To find, among 13 crystals of space group P4/mmm, the one with a maximum zone-centre phonon frequency without LO shift of 470.02 cm⁻¹, within 20.00 cm⁻¹, I calculated the candidates one by one using SevenNet-l3i5 in SevenNet.

The table below lists the mean nearest-neighbour distance of each candidate, taken from earlier calculations.

\begin{tabular}{lr}
\hline
candidate & mean nearest-neighbour distance (Å) \\
\hline
Ca2TiSnO6 & 2.1162 \\
TaIn6Mo & 2.9394 \\
La6ZnSiC2 & 2.7846 \\
Hf2InCuO6 & 2.1966 \\
Ca3CdO4 & 2.3895 \\
Hf2NbPb3O9 & 2.2352 \\
RbKZn2F6 & 2.2433 \\
Al4Fe2CoRh & 2.4947 \\
CoMoSi4 & 2.4056 \\
Al4CuIr & 2.5427 \\
HfTiCN & 2.2072 \\
YScN2 & 2.3653 \\
La2ZnSiO6 & 2.0062 \\
\hline
\end{tabular}

The choice was guided by earlier results for crystals of space group P4/mmm, where those with a larger mean nearest-neighbour distance mostly have a lower maximum zone-centre phonon frequency without LO shift.

The first candidate was La6ZnSiC2, with a maximum zone-centre phonon frequency without LO shift of 390.57 cm⁻¹. That is too low, so next I took a crystal with a smaller mean nearest-neighbour distance: Al4CuIr, whose mean nearest-neighbour distance is 2.5427 Å. It gave 398.37 cm⁻¹. Being too low, the result pointed to a crystal with a smaller mean nearest-neighbour distance. That was Al4Fe2CoRh, at 2.4947 Å, with a result of 404.50 cm⁻¹. The value fell short, so I went on to CoMoSi4, whose mean nearest-neighbour distance of 2.4056 Å is smaller. It came out at 413.54 cm⁻¹. To bring the value up, the next candidate needed a smaller mean nearest-neighbour distance, so I took YScN2 (2.3653 Å), which gave 506.26 cm⁻¹. To bring the value down, the next candidate needed a larger mean nearest-neighbour distance, so I took Ca3CdO4 (2.3895 Å), which gave 464.95 cm⁻¹. That makes this crystal the one being looked for, and the search stops here.